# Setting the volume per atom of TaNbAsP (Imm2) by strain along [100] under uniaxial stress

At which strain along [100] under uniaxial stress does the volume per atom of TaNbAsP (Imm2) reach 16.71 Å³, within 0.01 Å³? Calculations with PBE in VASP answer this question. Runs are restricted to -1, 0, +1 and +2 %, and no intermediate settings can be computed.

With the first setting, 0 %, the value is 16.77 Å³. So far the value is too high. Since stretching a crystal usually gives it more volume, the next setting lies on the side that corrects this, and −1 % gives 16.71 Å³. The target of 16.71 Å³ is met within the tolerance, and no further runs are needed.